### Search of crystals of space group R3m that contain sulfur for a given linear thermal expansion coefficient at 300 K

Target: a linear thermal expansion coefficient at 300 K of 3.5 ×10⁻⁶/K within 0.4 ×10⁻⁶/K, among 15 crystals of space group R3m that contain sulfur. Each candidate is calculated in turn with PBEsol in VASP.

For each candidate, the shear modulus from earlier calculations is as follows.

```
candidate,shear modulus (GPa)
BeHgS2,28.75
ZnBeS2,45.02
CdZnS2,23.78
Cd2TeS,15.04
MgCdS2,17.64
GeSnSeS,30.37
NiS,69.25
ZnCdSeS,21.65
Zn2TeS,27.24
ZnHgTeS,20.45
CdHgS2,16.49
ZnHgS2,22.39
MgHgS2,16.51
MgS,18.07
SnPbSeS,32.18
```

The choice is guided by earlier results for crystals of space group R3m that contain sulfur: where the shear modulus is higher, the linear thermal expansion coefficient at 300 K is mostly larger as well.

The first candidate is ZnHgTeS, with a linear thermal expansion coefficient at 300 K of 7.6 ×10⁻⁶/K.

Too high, hence a lower shear modulus. CdHgS2, at 16.49 GPa, gives 3.7 ×10⁻⁶/K.

With the result inside the tolerance of the target, this crystal is the one sought. The search took two runs.